For TaMoTe4 (single layer), we look for the biaxial strain in its plane that gives a work function of 5.115 eV, accepting a deviation of 0.004 eV. The runs are done with VASP at the r2SCAN+rVV10 level. Before these calculations, all structures were relaxed with PBE. For this question, only the settings 0, +1, +2 and +3 % are open to us in the runs.

Run 1 is made at 0 %. Result: 5.106 eV. Because the opening run was made at an extreme setting and already gave a value that is too low, the search can only move in one direction. We continue with +2 %, which yields 5.146 eV.

At 0 % and +2 % we are on opposite sides of the target, so +1 %, which lies between them, comes next. It yields 5.117 eV. The result is within the tolerance, which completes the search. In total we made three runs. An interpolation between the runs places the exact value of 5.115 eV at about +0.82 %.